At what strain along [010] under uniaxial stress does HfTiO4 (Pmmm) reach a mean nearest-neighbour distance of 1.9964 Å, to within 0.0007 Å? Calculations with r2SCAN in VASP can settle this. You can't pick an arbitrary value here. Runs are possible only at -1.5, -0.75, 0, +0.75 and +1.5 %.

The first run, at +1.5 %, gives 2.0079 Å. The value so far is too high. Since stretching a crystal usually moves its atoms apart, the next setting to try is 0 %, and that gives 2.0007 Å. Drawing a straight line through the last two points puts the target near -0.90 %. The closest setting I can use is -0.75 %, and it gives 1.9968 Å. The result is within the tolerance around the target, which ends the search after three runs.